**Finding a target band gap among crystals that contain silver**

To find a crystal with a band gap of 0.55 eV, within 0.05 eV, candidates from a set of 11 crystals that contain silver are calculated one by one. The calculations use RPBE in SIESTA 5.4.2. The calculations use structures that had first been relaxed with LDA.

Each candidate's mean atomic mass was available from the start and is listed below.

<table>
<tr><th>candidate</th><th>structure</th><th>mean atomic mass (u)</th></tr>
<tr><td>Ag2Se</td><td>Cmcm</td><td>98.24</td></tr>
<tr><td>Co3Ag3Sn2</td><td>R3m</td><td>92.23</td></tr>
<tr><td>NaAg2SbS4</td><td>I-42m</td><td>61.09</td></tr>
<tr><td>NaAg2AsS4</td><td>I-42m</td><td>55.24</td></tr>
<tr><td>NiCu7Ag2Pt2</td><td>Pmm2</td><td>92.45</td></tr>
<tr><td>NaNbAg2S4</td><td>I-42m</td><td>57.48</td></tr>
<tr><td>Na4Ag4TeSe2S</td><td>I4mm</td><td>70.09</td></tr>
<tr><td>Mn6ZnAgN2</td><td>P4/mmm</td><td>53.09</td></tr>
<tr><td>NaAg2PS4</td><td>I-42m</td><td>49.74</td></tr>
<tr><td>NaAg2BiS4</td><td>I-42m</td><td>71.99</td></tr>
<tr><td>CsAg4Se3</td><td>P4/mmm</td><td>100.16</td></tr>
</table>

Among crystals that contain silver, earlier results suggest that the band gap mostly falls as the mean atomic mass rises. The search uses this to choose the next candidate.

NiCu7Ag2Pt2 is calculated first, with a result of 0.00 eV. Too low, so the next choice is Na4Ag4TeSe2S, whose mean atomic mass is lower (70.09 u). The result is 0.51 eV. This crystal meets the target of 0.55 eV, which ends the search.